We are looking for a crystal with a minimum direct gap of 2.813 eV, give or take 0.200 eV, among 14 crystals of two elements. Each candidate is calculated in turn with PBE+D4, using CP2K.

The table below gives the formation energy of every candidate, taken from earlier calculations.

\begin{tabular}{lrr}
\hline
candidate & structure & formation energy (eV/atom) \\
\hline
AgSb2 & P2\_1/c & 0.1577 \\
CdSe & wurtzite & -0.5519 \\
CaO2 & I4/mmm & -1.9454 \\
HgO & Imm2 & -0.2151 \\
LiCl & rock salt & -1.9881 \\
AgP2 & P2\_1/c & -0.0418 \\
Sb2S3 & C2/m & -0.3203 \\
GaSe & P6\_3mc & -0.5605 \\
RbCl & rock salt & -2.0794 \\
AgBr & rock salt & -0.4973 \\
LiH & rock salt & -0.4858 \\
SrO & P6\_3/mmc & -2.7290 \\
CdSe & zinc blende & -0.5892 \\
MgO & P6\_3/mmc & -2.5876 \\
\hline
\end{tabular}

Earlier results for crystals of two elements show that those with a higher formation energy mostly have a smaller minimum direct gap, which guides the choice here.

First up is AgSb2, which gives 0.569 eV. The value falls short, so we pick CdSe (zinc blende), with a lower formation energy of −0.5892 eV/atom. Result: 0.555 eV. CdSe (zinc blende) went the wrong way, contrary to the rule of thumb. Clearly formation energy does not settle the matter on its own, and we carry on. As the result is below the target, the next candidate should have a lower formation energy. CaO2, at −1.9454 eV/atom, comes out at 2.883 eV. This crystal meets the target of 2.813 eV, so no further candidates need checking.